This search looked for the pressure at which Cd2TeO (P3m1) had a lattice parameter c of 7.0561 Å, within 0.0030 Å. All runs used PBE in VASP 6.6.1. Runs were limited to 0, 1, 2 and 4 GPa, and the answer was sought among these settings only.

The search began with a run at 4 GPa and a result of 7.0019 Å. The result was too low, and it is known that pressure usually shortens the lattice parameters. The search therefore moved to 1 GPa, which gave 7.0377 Å.

From the last two runs, a linear estimate placed the target near -0.5 GPa. We used the closest available setting, 0 GPa, and obtained 7.0564 Å. With this result inside the tolerance, the search was complete after three runs.